I am searching 13 crystals of two elements for a band gap of 1.50 eV, within 0.10 eV, calculating one candidate at a time with revPBE+D4 in VASP.

The volume per atom for every candidate is known from previous runs. Here they are:

```
candidate           volume per atom (Å³)
SnSe (rock salt)                   26.41
BiTe (rock salt)                   32.70
NiO (rock salt)                     9.16
InSe (C2/m)                        25.58
CdS (zinc blende)                  25.10
GaAs (zinc blende)                 22.44
HgSe (zinc blende)                 29.48
CuI (zinc blende)                  26.45
NaCl (CsCl type)                   21.54
ZnSe (zinc blende)                 22.55
CeO2 (fluorite)                    13.35
ZnS (wurtzite)                     19.28
K2S (antifluorite)                 35.21
```

Earlier results for crystals of two elements show that those with a larger volume per atom mostly have a smaller band gap. I use this to choose the next candidate.

I started with SnSe and got 0.70 eV. That is too low, so next is a crystal with a smaller volume per atom: NaCl, at 21.54 Å³. It gives 4.22 eV. By a straight line through the last two points, the target lies at a volume per atom of about 25.30 Å³. Of the candidates left, CdS is closest with 25.10 Å³. It gives 1.27 eV. Below target. Next candidate: ZnSe, volume per atom 22.55 Å³, which is smaller. It gives 1.46 eV. Good enough: this crystal meets the target, and it took four runs.